The question is at which share of As replaced by P the formation energy of GaIn5Sb3As3 (Pm) reaches -0.0967 eV/atom, within 0.0010 eV/atom. Calculations with PBEsol in VASP answer it. Calculations are available only at 0, 33.3, 66.7 and 100 %, so the answer must be chosen from these settings.

Starting at 33.3 % gives -0.1084 eV/atom. The value is below the target. As a single point gives no direction, the next run is at 0 %, which yields -0.1140 eV/atom. That step moved away from the target. The search therefore turns to the other side, at 66.7 %, and obtains -0.0961 eV/atom. The result is within the tolerance, which ends the search after three runs.